This section searches for the share of Cd replaced by Mg that brings the lattice parameter a of CdSnO2 (single layer) to 4.01 Å, to within 0.01 Å, using PBEsol calculations in the unnamed plane-wave code. The choice is limited to 0, 25, 50, 75 and 100 %, since these are the only settings at which runs can be made.

A first run is made at 25 %. It gives 4.04 Å.
This lies above the target. To see which way the value moves, a second run is made at 75 %, which gives 3.94 Å.
A straight line through the last two runs reaches the target at about 40 %. The nearest available setting is 50 %, which gives 3.99 Å.
No setting reaches the target of 4.01 Å. The neighbouring settings 25 % and 50 % give results on either side of it, but neither lies within the tolerance. The closer of the two is 50 %, with 3.99 Å. A straight line between the two results crosses the target at about 40 %.